**Band gap of ZrHfSe4 (single layer) as a function of biaxial strain in its plane**

For ZrHfSe4 (single layer), the band gap depends on the biaxial strain in its plane. This search finds the biaxial strain in its plane that gives a band gap of 0.955 eV, within 0.010 eV. The calculations are done with r2SCAN in VASP. PBEsol was used for an earlier relaxation of the crystal structures. Calculations are restricted to the settings 0, +0.8, +1.6 and +2.4 %.

A first calculation is made at +0.8 %. It returns 0.848 eV.

The result lies below the target. The direction of change is not yet known. The next run, at +2.4 %, gives 1.043 eV.

The linear estimate through the two latest points is +1.68 %. Rounded to an available setting, this is +1.6 %. The calculation there gives 0.949 eV.

The result is close enough to the target. The search finishes after three runs.